At which biaxial strain in the (100) plane does the minimum direct gap of Si2GeO6 (C222) reach 4.63 eV, within 0.03 eV? Calculations with PBEsol in CP2K answer this. The crystal structures had been relaxed with r2SCAN before these calculations. Calculations can be run at 0, +1.2, +2.4 and +3.6 % only.

The search starts at 0 %, with a result of 4.76 eV.

The result of the first run, made at an end of the range, is too high. Only settings on one side are left, and +1.2 % comes next, giving 4.62 eV. That is close enough to the target, so the search stops here.